Sought is the one among 13 crystals that contain silicon whose band gap equals 6.25 eV within 0.20 eV. Each candidate is calculated in turn with RPBE using SIESTA 5.4.2. The crystal structures were relaxed with LDA before these calculations. The following table lists the known mean atomic mass of every candidate.

| candidate | mean atomic mass (u) |
|---|---|
| SiGe3N4O2 (P1) | 33.4 |
| Si7PbC8 (P3m1) | 31.2 |
| Si2CO6 (C222) | 18.2 |
| TiSi2O6 (C222) | 22.2 |
| HfSi5N8 (I-4) | 30.8 |
| SiGeN2O (P2_1) | 28.9 |
| Si2GeO6 (C222) | 25.0 |
| Si2N2O (Cmc2_1) | 20.0 |
| TiSi5N8 (I-4) | 21.5 |
| Si5GeN8 (Pm) | 23.2 |
| MgSiO3 (C2/m) | 20.1 |
| Ti3Pd3Si2Ge (P-62m) | 65.7 |
| HfSi2O6 (C222) | 36.7 |

Among crystals that contain silicon, a higher mean atomic mass has mostly gone with a smaller band gap in earlier results, and the search uses this as a guide.

First comes Si7PbC8, whose band gap comes out as 0.00 eV. The next candidate, Si2CO6, has a lower mean atomic mass (18.2 u), as the last result was too low. It gives 6.29 eV. Si2CO6 meets the target with 6.29 eV, after two runs.